## Target lattice parameter c of Sn2TeSe2S (P3m1): scan over pressure

Calculations with PBE+D3(BJ) in the unnamed code were run for Sn2TeSe2S (P3m1) to find the pressure giving a lattice parameter c of 11.8071 Å, within 0.0300 Å. Runs were limited to 0, 2, 4 and 6 GPa, and the answer was sought among these settings only.

The first run, at 0 GPa, gave 12.2537 Å. The result was too high, and it is known that pressure usually shortens the lattice parameters. The search therefore moved to 4 GPa, which gave 11.8181 Å. With this result inside the tolerance, the search was complete after two runs.